Here is our question. Which of 8 crystals that contain sulfur has a band gap of 2.33 eV, within 0.10 eV? We calculate the band gap for one candidate at a time, using RS-DDH in the unnamed code. The structures used here were not relaxed with the same method. They were relaxed beforehand with HSE06. The mean atomic mass does not need to be calculated. The table below gives it for every candidate.

```
candidate	structure	mean atomic mass (u)
Mg2TeS	Cm	52
Mg4Te3S	Cm	64
SnS2	Fd-3m	61
LaNbS4	C2/c	60
MgS	wurtzite	28
GeS2	I-42d	46
La2TaNbS8	C2	67
Mg4TeS3	Cm	40
```

Earlier work on crystals that contain sulfur gives us a hint. If the mean atomic mass is higher, the band gap is mostly smaller. We follow this hint when choosing.

The first candidate is La2TaNbS8. Its band gap comes out as 1.22 eV.

This falls short of the target. Next we look for a lower mean atomic mass. We take SnS2, whose mean atomic mass is 61 u. It yields 2.32 eV.

This crystal is the one we wanted. The search ends after two runs.